Using the thickness of a hydrogen-capped film with (110) faces to reach a target electron affinity for Si (diamond)

Using PBEsol in Quantum ESPRESSO, we will search for the thickness of a hydrogen-capped film with (110) faces at which the electron affinity of Si (diamond) comes to 3.622 eV, allowing a deviation of 0.040 eV. Before you choose, check which settings are available. The calculations exist only for 3.8, 5.8, 7.7 and 9.6 Å.

At 5.8 Å, the first run comes out at 3.448 eV. That is too low. With only one run, we do not yet know which way to go, so a second run is made at 3.8 Å. It gives 3.035 eV.

This step went in the wrong direction. Turning around, we run at 7.7 Å and get 3.630 eV. We are now within the tolerance, which ends the search after three runs.